The task is to find, among 9 crystals that contain scandium, one with a density of states near the Fermi level of 1.69 states/eV per atom, within 0.03 states/eV per atom. Candidates are calculated one by one with PBE in CP2K 2026.2. Structures: relaxed first with PBEsol, a separate method. Candidates and their known mean atomic mass:

| candidate | structure | mean atomic mass (u) |
|---|---|---|
| ScAlGa2O6 | P4/mmm | 30.7 |
| ScTe | wurtzite | 86.3 |
| ScPb2SbS6 | Fm-3m | 77.3 |
| ScTiGa2 | Pmm2 | 58.1 |
| ScCrGe2 | Cmcm | 60.6 |
| ScZnAuO4 | R3m | 53.0 |
| Sc2Al3Pd3 | P-4m2 | 61.3 |
| ScTaH2 | Pmmm | 57.0 |
| Sc2V2NiAu | P4/mmm | 74.6 |

The choice rests on earlier results for crystals that contain scandium. In these, the mean atomic mass and the density of states near the Fermi level mostly rise together. First candidate: Sc2V2NiAu, giving 1.03 states/eV per atom. The last result is too low. So a crystal with a higher mean atomic mass is next: ScTe, with 86.3 u. It gives 1.69 states/eV per atom. This crystal matches the target 1.69 states/eV per atom. The search stops after two runs.